# Adjusting the biaxial strain in the (001) plane to obtain a target strain normal to the plane for ZrHf3Si4 (Pm)

We searched for the biaxial strain in the (001) plane that brought the strain normal to the plane of ZrHf3Si4 (Pm) to -1.769 %, within 0.200 %, using PBE calculations performed with GPAW 26.7.0. The grid of settings comprised -2.4, -1.2, +1.2 and +2.4 % only.

The initial setting was +1.2 %, giving -0.953 %.

Because a crystal that is stretched in a plane usually gets thinner across it, and the result up to that point was too high, +2.4 % was chosen next. It gave -1.873 %. The result met the target of -1.769 % within the tolerance, so no further runs were made.